Finding the pressure that gives Cu6PtIr3 (P-6m2) a wanted lattice parameter a

We want the lattice parameter a of Cu6PtIr3 (P-6m2) to come to 2.607 Å, within 0.001 Å, by changing the pressure. Calculations with LDA in SIESTA show when it does. Only the settings 0, 2, 4, 6 and 8 GPa are available for runs.

The first run, at 2 GPa, gives 2.621 Å.

The current value is too high. Since pressure usually shortens the lattice parameters, we choose 4 GPa, and the result is 2.613 Å.

A linear estimate from the last two runs points to about 5.5 GPa, so we run at 6 GPa, the closest setting, and get 2.607 Å.

This is within the tolerance, so the search stops here.